Problem: which of the 11 crystals of four elements has a maximum zone-centre phonon frequency without LO shift of 748.89 cm⁻¹, to within 20.00 cm⁻¹? The maximum zone-centre phonon frequency without LO shift is calculated with r2SCAN in the unnamed code, one candidate at a time. Earlier calculations give the volume per atom of each candidate, listed below.

| candidate | volume per atom (Å³) |
|---|---|
| Mg2SiGeO6 (R3) | 9.2 |
| Al2GaInSb4 (P-4m2) | 30.7 |
| Zr4PdPt3Ge4 (P-43m) | 19.5 |
| NbNiWMo (F-43m) | 15.1 |
| Cd5TeSeS3 (R3m) | 27.9 |
| TiGeP2O (Cc) | 20.5 |
| Al6Sb3As2P (P3m1) | 25.6 |
| InAuPtSn (P3m1) | 21.4 |
| TiZn2PbO6 (R3) | 11.2 |
| Ge2Bi2Te4Se (Cm) | 32.7 |
| TiTaMoP3 (P3m1) | 15.2 |

Among crystals of four elements, a larger volume per atom has mostly gone with a lower maximum zone-centre phonon frequency without LO shift in earlier results, and we use this to choose.

Starting with Cd5TeSeS3, the calculated maximum zone-centre phonon frequency without LO shift is 288.01 cm⁻¹.

Too low. We therefore take TiZn2PbO6, whose volume per atom is smaller (11.2 Å³), and obtain 680.43 cm⁻¹.

Below target, so the next candidate has a smaller volume per atom. This is Mg2SiGeO6, at 9.2 Å³, giving 755.46 cm⁻¹.

This is the crystal we were looking for, so the search ends here.